Which of 9 crystals that contain gallium has a band gap of 0.755 eV, give or take 0.030 eV? To answer this, we calculate the band gap of one candidate after another, using optB88-vdW in VASP. Before these calculations, all structures were relaxed with a different method, PBE+D3(BJ). The following table shows the known mean atomic mass of all candidates.

<table>
<tr><th>candidate</th><th>structure</th><th>mean atomic mass (u)</th></tr>
<tr><td>GaInTeSe</td><td>P3m1</td><td>97.8</td></tr>
<tr><td>VGaTe4</td><td>P2/m</td><td>105.2</td></tr>
<tr><td>GaInS2</td><td>P6_3mc</td><td>62.2</td></tr>
<tr><td>Ga3InSe2S2</td><td>P3m1</td><td>68.3</td></tr>
<tr><td>Ga2TeSe</td><td>P6_3mc</td><td>86.5</td></tr>
<tr><td>Ga2Au2Se3S</td><td>P3m1</td><td>100.3</td></tr>
<tr><td>KGaSeS</td><td>P3m1</td><td>55.0</td></tr>
<tr><td>Ga4Se3S</td><td>P3m1</td><td>68.5</td></tr>
<tr><td>GaCuI3Br</td><td>Cm</td><td>99.0</td></tr>
</table>

The choice of candidates is guided by earlier results for crystals that contain gallium, in which a higher mean atomic mass mostly comes with a smaller band gap. We begin the search with GaCuI3Br, obtaining a band gap of 0.000 eV. Since we are below the target, the next candidate should have a lower mean atomic mass. We choose GaInS2, whose mean atomic mass is 62.2 u, and get 0.898 eV. From the last two results, a linear estimate gives a mean atomic mass of roughly 68.1 u. Among the candidates left, Ga3InSe2S2 is nearest with 68.3 u. The result is 0.755 eV. The search among the crystals is complete, since this one meets the target of 0.755 eV.